Calculations with MACE-MPA-0+D3(BJ) in MACE, one candidate at a time, are used to find which of 12 crystals of space group Cm has a Young's modulus of 54.0 GPa, within 5.0 GPa. The table below lists the formation energy for each candidate, taken from earlier calculations.

```
candidate	formation energy (eV/atom)
Ga5InAs5P	-0.295
Ga3In2As5	-0.246
YGaInN3	-0.724
In2GeSnO7	-1.791
AlGa3In2Sb6	-0.087
Sc2SiGeO7	-3.077
GaIn4Sb3As2	-0.102
Mg2TiSiO6	-2.953
AlGa2In3Sb6	-0.060
ZrTi5N4O6	-2.506
In3Sb3Te2SeS6	-0.421
Ga2In2Te2SeS	-0.426
```

Among crystals of space group Cm, a higher formation energy mostly goes with a lower Young's modulus, according to earlier results. This helps us choose the next candidate.

The first candidate is Sc2SiGeO7, and its Young's modulus comes out as 156.2 GPa. Too high. We therefore choose YGaInN3, whose formation energy is higher (−0.724 eV/atom), and find 111.6 GPa. The result is above the target. The next candidate should have a higher formation energy, so we take AlGa3In2Sb6 (−0.087 eV/atom) and obtain 60.9 GPa. This is too high, so we turn to a crystal with a higher formation energy: AlGa2In3Sb6, with −0.060 eV/atom. It gives 54.0 GPa. That matches the target of 54.0 GPa, and the search is complete.